The aim was to find the biaxial strain in its plane at which the film height of TaTe2 (single layer) reached 3.567 Å, within 0.008 Å. This was determined by calculations with LDA in GPAW 26.7.0. Runs were possible only at the following settings: 0, +1.5, +3 and +4.5 %.

At +3 %, the initial calculation yielded 3.550 Å. Being too low, the result called for a second run, since one run alone did not indicate the direction. At +4.5 %, the value was 3.514 Å. Since the previous step moved away from the target, the setting was changed to +1.5 %, on the opposite side. The result was 3.588 Å. No available setting met the tolerance. The target, 3.567 Å, fell between the results at +1.5 % and +3 %, and of these +3 % came nearest, giving 3.550 Å. Linear interpolation between them suggested a setting of about +2.3 %.